**A search over the biaxial strain in the (001) plane for the minimum direct gap of MgZnO2 (C2/m)**

Using r2SCAN as run in the unnamed plane-wave code, calculations are performed for MgZnO2 (C2/m) at several values of the biaxial strain in the (001) plane until its minimum direct gap lies within 0.030 eV of 2.758 eV. Structural relaxation had been carried out with PBEsol before the properties were calculated. Only the settings -1.5, 0, +1.5 and +3 % are available for the runs.

The search begins at 0 %, where the result is 3.146 eV. With the value above the target and only one run available, it is not clear in which direction to proceed, so the setting is tried at -1.5 % as well. This gives 3.273 eV.

The result moved away from the target rather than towards it. A run on the other side, at +3 %, gives 2.748 eV. This is within the tolerance, and the search ends here after three runs. An interpolation between the calculated points suggests that the value of 2.758 eV itself corresponds to about +2.92 %.